### Search among crystals of four elements for a crystal with a prescribed band gap

To find a crystal among 11 crystals of four elements with a band gap of 2.834 eV (within 0.200 eV), candidates were calculated one after another at the B3LYP level using the unnamed plane-wave code. The crystal structures used in these calculations had previously been relaxed at the r2SCAN level.

The mean atomic mass of each candidate, which was already known, is listed in the following table.

| candidate | mean atomic mass (u) |
|---|---|
| Sr2NbAlO6 (P4/mmm) | 39.1 |
| Li2ZnSiS4 (Pmn2_1) | 29.4 |
| HfTiGe2O6 (P4/mmm) | 46.8 |
| ZnAg2SiS4 (Pmn2_1) | 54.7 |
| Na2La2Ti3O10 (I4/mmm) | 36.9 |
| Na2La2Si3O10 (I4/mmm) | 33.4 |
| Cd2Hg2Te3Se (R3m) | 136.0 |
| Cu2HgSnSe4 (I-42m) | 95.3 |
| Na2La2Sn3O10 (I4/mmm) | 49.4 |
| Al7Sb2As2P3 (R3m) | 48.2 |
| Sr2HfPbO6 (Fm-3m) | 65.7 |

Earlier results for crystals of four elements show that those with a higher mean atomic mass mostly have a smaller band gap. This guides the choice among the candidates. The search starts with Na2La2Sn3O10, which yields a band gap of 3.788 eV. With the result above the target, we turned to ZnAg2SiS4, whose mean atomic mass of 54.7 u is higher, and found 2.872 eV. This matches the target of 2.834 eV within the tolerance, so this crystal is the one in question.